Finding a desired mean nearest-neighbour distance among crystals that contain strontium

The goal is a mean nearest-neighbour distance of 2.7781 Å, within 0.0600 Å. We test 11 crystals that contain strontium one by one, using r2SCAN in VASP 6.6.1. The mean atomic mass is known for every candidate. It is listed below.

| candidate | structure | mean atomic mass (u) |
|---|---|---|
| SrAlGe | P-6m2 | 62 |
| Sr2HfPbO6 | Pmm2 | 66 |
| SrCaPb6 | P4/mmm | 171 |
| BaSr4 | R-3m | 98 |
| Sr2SbPO6 | Fm-3m | 42 |
| Ba2SrHf3O9 | Cmmm | 69 |
| BaSrH3NO6 | P-6 | 28 |
| SrCaHfSnO6 | Pmmm | 52 |
| Na4SrCS | P-6m2 | 32 |
| SrHfSb2 | R-3m | 127 |
| BaSrZrHfO6 | C2/c | 59 |

Earlier results for crystals that contain strontium show that a higher mean atomic mass mostly goes with a larger mean nearest-neighbour distance. This guides the choice.

1. We start with Sr2SbPO6. It gives 1.9957 Å.
2. Since this is too low, a crystal with a higher mean atomic mass is taken next: BaSr4, with a mean atomic mass of 98 u, which gives 4.3109 Å.
3. Linear estimate: a mean atomic mass of about 61 u. Nearest remaining candidate: SrAlGe, at 62 u. Result: 2.8010 Å.

This crystal matches the target of 2.7781 Å. No further candidates are needed.